Calculations with PBE in VASP 6.6.1 are used to track down the strain along [100] under uniaxial stress at which the volume per atom of Sr3Ti2SnO9 (P4/mmm) comes to 12.968 Å³, allowing a margin of 0.020 Å³. Because runs can only be performed at -2.4, -1.2, 0, +1.2 and +2.4 %, the question comes down to choosing among these settings.

To begin with, a run at 0 % gives 12.808 Å³. So far the result is too low. Physics offers a guide here: stretching a crystal usually gives it more volume. Following that hint, the next run uses +2.4 % and yields 12.976 Å³. This result is close enough to the target of 12.968 Å³, and the search stops. Judging by interpolation between the runs, exactly 12.968 Å³ lies at around +2.29 %.